**A target mean nearest-neighbour distance among crystals that contain copper**

Which of these 12 crystals that contain copper reaches a mean nearest-neighbour distance of 2.6172 Å, within 0.0100 Å? We find out by running r2SCAN in the unnamed code on one candidate after another.

Each candidate's mean atomic mass is known in advance, and the table lists it.

```
candidate  structure  mean atomic mass (u)
Ga5CuSe8       F-43m                  74.6
TiAl4Cu       I4/mmm                  36.6
CaCuAuSn2         P1                 107.6
NbCuPtRu        P4mm                 113.2
Y4InCu3        Im-3m                  82.6
AlCuAgIr        P3m1                  97.7
CaCuAuSn2       P2/c                 107.6
Cu2SnSb        P-6m2                  91.9
YCu2            Imma                  72.0
ZnInCuSb2       Pmmm                  97.5
YCuO2       P6_3/mmc                  46.1
TiAl5Cu       P4/mmm                  35.2
```

For crystals that contain copper, earlier results suggest a simple rule: a higher mean atomic mass mostly means a larger mean nearest-neighbour distance. We follow it here.

1. The first candidate, YCuO2, comes out at 1.9267 Å.
2. Too low, so we move to a higher mean atomic mass and try NbCuPtRu (113.2 u), which gives 2.6511 Å.
3. Since the result is above the target, we pick CaCuAuSn2 (P1), with a lower mean atomic mass of 107.6 u. Result: 2.7405 Å.
4. For CaCuAuSn2 (P1), the value went the wrong way despite the rule of thumb. Clearly the mean atomic mass does not decide everything, and the search continues. Since the result is above the target, we pick Cu2SnSb, with a lower mean atomic mass of 91.9 u. Result: 2.6161 Å.

So this is the crystal we wanted, and the search ends here.